The task is to find the thickness of a film with (110) faces that puts the mean nearest-neighbour distance of AlN (zinc blende) at 1.843 Å, with a tolerance of 0.002 Å. We calculate with PBEsol, using VASP. The available settings are 6.2, 7.7, 9.3 and 10.8 Å. There are no runs at any other setting.

First run, at 9.3 Å: 1.847 Å.
10.8 Å next, since the result is too high and a single run shows no direction. It gives 1.855 Å.
Moving that way made it worse, so 7.7 Å next, on the other side. Result: 1.843 Å.
Inside the tolerance. The search finishes after three runs.